Runs with optB88-vdW in CP2K are made on 9 crystals of space group C2/m, one candidate at a time, to find one with an effective hole mass of 1.511 mₑ to within 0.020 mₑ. The minimum direct gap of each candidate is known from earlier calculations:

<table>
<tr><th>candidate</th><th>minimum direct gap (eV)</th></tr>
<tr><td>PtSnS4</td><td>1.247</td></tr>
<tr><td>W2Se3S</td><td>1.357</td></tr>
<tr><td>AlCl3</td><td>5.102</td></tr>
<tr><td>Zr2PtSnS8</td><td>0.797</td></tr>
<tr><td>Hf2SnS6</td><td>1.164</td></tr>
<tr><td>AlSe</td><td>2.345</td></tr>
<tr><td>InSe</td><td>1.037</td></tr>
<tr><td>SnPSe3</td><td>0.498</td></tr>
<tr><td>GaSe</td><td>1.191</td></tr>
</table>

The choice is steered by earlier results for crystals of space group C2/m, in which minimum direct gap and effective hole mass mostly rise together, a larger minimum direct gap going with a larger effective hole mass.

We begin with AlSe. Its effective hole mass is calculated as 0.444 mₑ.

The value falls short, so we pick AlCl3, with a larger minimum direct gap of 5.102 eV. Result: 1.509 mₑ.

This crystal meets the target of 1.511 mₑ, so no further candidates need checking.